**Setting the density of AlInCu2O4 (C2/m) by adjusting the biaxial strain in the (001) plane**

At what biaxial strain in the (001) plane does AlInCu2O4 (C2/m) reach a density of 5.840 g/cm³, to within 0.007 g/cm³? Calculations with PBEsol in the unnamed code answer this. Only the settings -1, -0.5, 0, +0.5 and +1 % are available for runs.

At 0 %, the first value obtained is 5.871 g/cm³. The current value is too high. It is known that stretching a crystal usually lowers its density, so +0.5 % is the sensible next step. The run at +0.5 % gives 5.838 g/cm³.

This meets the target of 5.840 g/cm³ within the tolerance, so no further runs are needed. Between the runs, the value would be exactly 5.840 g/cm³ at about +0.470 %, by interpolation.